For AlCuPt2 (P4/mmm), we searched for the biaxial strain in the (100) plane that brings the Fermi velocity to 6.055 ×10⁵ m/s, allowing a deviation of 0.020 ×10⁵ m/s, using PBE as implemented in VASP 6.6.1. Runs are available at -1, -0.5, 0, +0.5 and +1 % and at no other settings.

A first run at 0 % returns 5.880 ×10⁵ m/s. This is too low, and a single run does not tell us which way to go, so we made a second run at -0.5 %. It gives 5.969 ×10⁵ m/s.

A straight line through the last two runs reaches the target at about -0.98 %. The nearest available setting is -1 %, which gives 6.044 ×10⁵ m/s. This is within the tolerance of the target value, so the search ends here after three runs.

We list the complete sequence of runs below, from first to last.

| strain (%) | mean Fermi velocity (×10⁵ m/s) |
|---|---|
| 0 | 5.880 |
| -0.5 | 5.969 |
| -1 | 6.044 |